This section determines the biaxial strain in the (010) plane at which AlGaInN3 (Cm) attains a band gap of 1.381 eV, within 0.030 eV, using revPBE calculations carried out in SIESTA 5.4.2. For the structures themselves, a prior relaxation with PBE was used. Calculations are available at -2.4, -1.2, 0, +1.2 and +2.4 % and at no other settings.

At 0 %, the starting point, the result is 1.301 eV. With only one value, and that one below the target, the direction of the next step is not yet known. A run at +1.2 % is therefore added, giving 1.121 eV.

That step moved the value away from the target. The search therefore turns to the other side, to −1.2 %, which gives 1.473 eV. The neighbouring settings −1.2 % and 0 % bracket the target of 1.381 eV, yet neither result lies within the tolerance. The closer of the two is 0 %, with 1.301 eV. A straight line between the two results reaches the target at about −0.6 %.